# Target surface energy of GeSiC2 (R3m): determination of the required thickness of a film with (11-20) faces

At which thickness of a film with (11-20) faces does the surface energy of GeSiC2 (R3m) come to 2.064 J/m², within 0.002 J/m²? This is answered by PET-OMAD-S calculations carried out in UPET. Runs are restricted to 4.8, 6.4, 7.9 and 9.5 Å, and no other settings can be used.

A first run is made at 6.4 Å, giving 2.049 J/m². This is too low, and the direction is not yet known, so a second run is made at 4.8 Å. It gives 1.983 J/m². Since the result moved away from the target, 9.5 Å on the other side is taken next, with the result 2.070 J/m². The results at 6.4 Å and 9.5 Å bracket the target. The next run, at 7.9 Å, gives 2.065 J/m². This result lies within the tolerance of the target value, so no further runs were made.